# Search over pressure for a chosen lattice parameter a of Si9Pb (R3m)

For Si9Pb (R3m), the pressure that gives a lattice parameter a of 3.8763 Å, within 0.0040 Å, is sought with r2SCAN calculations in the unnamed code. Only the settings 0, 2, 4 and 6 GPa are available for runs.

Run one: 0 GPa, with 3.9350 Å.

It is known that pressure usually shortens the lattice parameters. With the current value too high, the next setting is 2 GPa, giving 3.9038 Å.

A straight line through the last two runs reaches the target at about 3.8 GPa. The nearest available setting, 4 GPa, gives 3.8755 Å.

That is close enough to 3.8763 Å, within tolerance, so no further run is made.

Every run described, listed in order:

```
pressure (GPa)	a (Å)
0	3.9350
2	3.9038
4	3.8755
```